In this example, the question is which of 9 crystals of space group Pmmn has a formation energy of -2.507 eV/atom, within 0.080 eV/atom. We calculate the formation energy for one candidate at a time, using rVV10 in the unnamed plane-wave code. The following table shows the mean atomic mass of each candidate, known in advance.

| candidate | mean atomic mass (u) |
|---|---|
| LuSBr | 95.6 |
| CrSBr | 54.7 |
| CdHgO2 | 86.2 |
| CuTe | 95.6 |
| CoSBr | 57.0 |
| WMoTe4 | 131.7 |
| TiClO | 33.1 |
| GaSBr | 60.6 |
| FeClO | 35.8 |

Earlier results for crystals of space group Pmmn show that those with a higher mean atomic mass mostly have a higher formation energy. We can use this to guide the choice.

As a first try, CoSBr gives -0.592 eV/atom.

That is too high, so next is a crystal with a lower mean atomic mass: TiClO, at 33.1 u. It gives -2.503 eV/atom.

This is the crystal we were looking for, so the search is finished.